**Which biaxial strain in the (001) plane gives Na2ScBiSb (P4/nmm) the wanted density of states near the Fermi level**

At what biaxial strain in the (001) plane does the density of states near the Fermi level of Na2ScBiSb (P4/nmm) come to 0.848 states/eV per atom within 0.005 states/eV per atom? I determined this with PBEsol calculations in VASP. The available runs cover 0, +0.8, +1.6 and +2.4 % and nothing in between.

At 0 % the result is 0.811 states/eV per atom.

My first run used a setting at one end of the available range, and the value came out too low. That left only the settings on one side. I ran +0.8 % next, and it gave 0.845 states/eV per atom. This result meets the target within the tolerance, and two runs were enough.